One candidate at a time, PBEsol calculations in Quantum ESPRESSO give the maximum zone-centre phonon frequency without LO shift of 12 crystals of space group Cmmm, until one reaches 898.50 cm⁻¹ within 20.00 cm⁻¹. For each candidate, the volume per atom is already known from previous calculations:

\begin{tabular}{lr}
\hline
candidate & volume per atom (Å³) \\
\hline
TiGe2SnO8 & 10.3 \\
NbRuO4 & 11.0 \\
ScPO4 & 9.5 \\
RuWO4 & 10.7 \\
ZrSnO4 & 12.5 \\
Al4Ni3Pt & 12.4 \\
ZrSiO4 & 10.3 \\
Si3GeO8 & 8.2 \\
NaCoF4 & 12.8 \\
ZrGeO4 & 11.1 \\
MgCoF4 & 11.2 \\
VMo & 14.1 \\
\hline
\end{tabular}

Among crystals of space group Cmmm, a larger volume per atom has mostly gone with a lower maximum zone-centre phonon frequency without LO shift in earlier results, and the search uses this.

1. The first candidate is NbRuO4, with a maximum zone-centre phonon frequency without LO shift of 690.94 cm⁻¹.
2. The last value is too low. A smaller volume per atom points to ScPO4, at 9.5 Å³, which gives 861.78 cm⁻¹.
3. The result is below the target. We turn to Si3GeO8, whose volume per atom is smaller at 8.2 Å³, and obtain 904.20 cm⁻¹.

That settles the search: this crystal is the one wanted.